On the formation energy of crystals of space group P2_1/m and the choice of a crystal with a set value

Which of 11 crystals of space group P2_1/m comes to a formation energy of -0.785 eV/atom, within 0.030 eV/atom, was determined through successive r2SCAN+D3(BJ) calculations in GPAW, one candidate per run. For all candidates, the mean atomic mass is known beforehand, as shown below.

| candidate | mean atomic mass (u) |
|---|---|
| ReMoS4 | 68.40 |
| WMoSe3S | 91.46 |
| ReMoTe4 | 132.09 |
| ZrSe3 | 82.03 |
| SbAsS2I2 | 85.77 |
| PtSeS | 102.04 |
| ZrTe3 | 118.51 |
| ZnSeCl | 59.93 |
| W2Te3Se | 138.24 |
| ReMoSe4 | 99.67 |
| TiSe3 | 71.20 |

Among crystals of space group P2_1/m, a higher mean atomic mass has in earlier results mostly gone with a higher formation energy, which served as a guide in choosing the next candidate.

The first candidate is ReMoSe4, whose formation energy comes out as -0.503 eV/atom.

Since the value exceeds the target, the next candidate is ZrSe3, whose mean atomic mass is lower at 82.03 u. Its result is -1.256 eV/atom.

A straight line through the last two results puts the target at a mean atomic mass of about 93.06 u. Of the remaining candidates, WMoSe3S comes closest with 91.46 u, and it gives -0.779 eV/atom.

Its result meets the target of -0.785 eV/atom within the tolerance, which identifies it as the crystal sought.